The search covers 12 crystals that contain palladium and looks for a volume per atom of 15.994 Å³ within 0.200 Å³. Each candidate is calculated in turn with EAM in LAMMPS.

The mean atomic mass of each candidate is already known:

| candidate | structure | mean atomic mass (u) |
|---|---|---|
| Fe2Co2Ni2PdPt | R3m | 81.06 |
| CoNi2PdPt | Pm | 95.56 |
| Ti2Pd3 | Cmcm | 83.00 |
| AuPd | P4/nmm | 151.69 |
| FeCo3Ni3Pd | P4mm | 64.39 |
| Co3Pd2 | P-3m1 | 77.93 |
| Fe4Pd | R-3m | 65.96 |
| Al2Ni9Pd | P4/mmm | 57.39 |
| FeCo3Ni3Pd | P-4m2 | 64.39 |
| TiPdPt2 | P4mm | 136.11 |
| Co2Ni2PdPt | P3m1 | 89.46 |
| CoNi2Pd | I-4m2 | 70.68 |

For crystals that contain palladium, the volume per atom is mostly larger where the mean atomic mass is higher, according to earlier results. The next candidate is chosen on this basis.

First, Co3Pd2 is calculated. Its volume per atom is 12.808 Å³. Since the value is too low, the next candidate is TiPdPt2, whose mean atomic mass is higher (136.11 u). Result: 15.565 Å³. A straight line through the last two results puts the target at a mean atomic mass of about 145.16 u. Of the remaining candidates, AuPd comes nearest (151.69 u) and gives 15.855 Å³. The search stops here, since this crystal matches 15.994 Å³.